The question considered here is which of 9 crystals of space group Pmm2 that contain phosphorus reaches a band gap of 1.07 eV to within 0.05 eV. Calculations in PySCF 2.15.1 with PBE address it, candidate by candidate. Structural relaxation had been carried out beforehand with PBEsol, and the resulting structures were used without further change. The mean atomic mass of each candidate is already known and is listed in the following table.

| candidate | mean atomic mass (u) |
|---|---|
| AlGaIn2As2P2 | 67.27 |
| GaInSbP | 84.32 |
| Al3InAs2P2 | 50.94 |
| Al4As3P | 45.46 |
| AlInAsP | 61.92 |
| Ga4As3P | 66.83 |
| Al8As7P | 48.21 |
| GaInAsP | 72.61 |
| AlGaSbP | 62.36 |

As earlier results for crystals of space group Pmm2 that contain phosphorus show, those with a higher mean atomic mass mostly have a smaller band gap, and this relationship informs the order in which candidates are examined.

The search begins with Al4As3P, for which the calculation gives 1.47 eV. This value is too high, so a crystal with a higher mean atomic mass is considered next: Al3InAs2P2, whose mean atomic mass is 50.94 u. It gives 1.25 eV. To lower the result, a candidate with a higher mean atomic mass is selected, namely AlInAsP (61.92 u). It yields 1.09 eV. The result matches the target of 1.07 eV within the tolerance, so this crystal is identified as the one sought.